Among 11 crystals that contain zirconium, a crystal with a density of 6.1 g/cm³, within 0.3 g/cm³, is sought. The candidates are calculated individually with PBEsol in the unnamed plane-wave code.

Each candidate is listed below together with its known mean atomic mass.

| candidate | mean atomic mass (u) |
|---|---|
| NaLaZr2O6 (Imm2) | 44.03 |
| Zr2TiTaN4 (P4/mmm) | 58.41 |
| ZrTa2CrW2 (C2/m) | 145.47 |
| Zr4AgAu (P4/mmm) | 111.62 |
| Zr3O (R-3c) | 72.42 |
| ZrHfPb4 (P-1) | 183.09 |
| Zr2VN3 (I4/mmm) | 45.90 |
| Zr2Ni (I4/mcm) | 80.38 |
| BaZrAl2O6 (P4/mmm) | 37.85 |
| ZrHfSi2C4 (Cm) | 46.74 |
| ZrCrN2 (P4/mmm) | 42.81 |

In earlier results for crystals that contain zirconium, the mean atomic mass and the density mostly rise together, so that a higher mean atomic mass tends to accompany a higher density. This informs the choice of candidate.

For the first candidate, Zr4AgAu, the density comes out as 9.0 g/cm³. The last value being too high, Zr3O follows, with a lower mean atomic mass of 72.42 u. It returns 6.9 g/cm³. On a linear estimate from the last two results, a mean atomic mass of roughly 57.49 u is required. The nearest remaining candidate is Zr2TiTaN4, at 58.41 u, which yields 8.9 g/cm³. For Zr2TiTaN4, the result departs from the target despite the trend, which indicates that factors other than mean atomic mass play a part. The search goes on. Since the value exceeds the target, the next candidate has a lower mean atomic mass. This is BaZrAl2O6 (37.85 u), which yields 6.1 g/cm³. This candidate satisfies the target within the tolerance, which completes the search after four runs.